**Finding the biaxial strain in the (0001) plane that gives Fe5Si3 (P6_3/mcm) a desired maximum atomic spin moment**

The question here is at which biaxial strain in the (0001) plane the maximum atomic spin moment of Fe5Si3 (P6_3/mcm) reaches 1.618 μB, within 0.009 μB. Calculations with PW91 in VASP are used to answer it. These calculations start from structures previously relaxed with PBE. Calculations are available only at the following settings: -2, -1, 0, +1 and +2 %.

We begin at 0 % and obtain 1.715 μB.

The value is above the target, but a single run does not show the direction, so we try +1 % next and obtain 1.753 μB.

Drawing a straight line through the two most recent results, the target lies at roughly -2.6 %. At the nearest setting, -2 %, the result is 1.616 μB.

This is within the tolerance, so the search ends here after three runs.